This section traces a search for the pressure at which the mean nearest-neighbour distance of Co3RuSi8 (R-3m) equals 2.283 Å, within 0.001 Å, based on r2SCAN calculations performed in VASP 6.6.1. It should be kept in mind that the calculations were restricted to 0, 2, 4, 6 and 8 GPa.

We begin at 0 GPa, where the calculation yields 2.290 Å. The current value is too high, and the physics offers a clear guide here: pressure usually brings the atoms closer together. Following this, the search turns to 2 GPa, where the value is 2.283 Å. This meets the target of 2.283 Å within the tolerance, which concludes the search after two runs.